**Finding the pressure that gives NbAl6W (P4/mmm) a chosen maximum zone-centre phonon frequency without LO shift**

For NbAl6W (P4/mmm), which pressure gives a maximum zone-centre phonon frequency without LO shift of 414.7 cm⁻¹? Within 3.0 cm⁻¹ is close enough. Calculations with PBEsol in the unnamed plane-wave code will tell. Calculations can be run at 0, 4, 8, 12 and 16 GPa, and at no other setting.

A first calculation at 16 GPa gives 429.6 cm⁻¹. The first setting was the outermost one available. Its value was too high. So the remaining choices all lie on one side. We try 8 GPa next and obtain 402.5 cm⁻¹. On a straight line through the last two results, the target lies at about 11.6 GPa. At 12 GPa, the nearest available setting, we get 416.5 cm⁻¹. The result falls within the tolerance. No further runs are needed.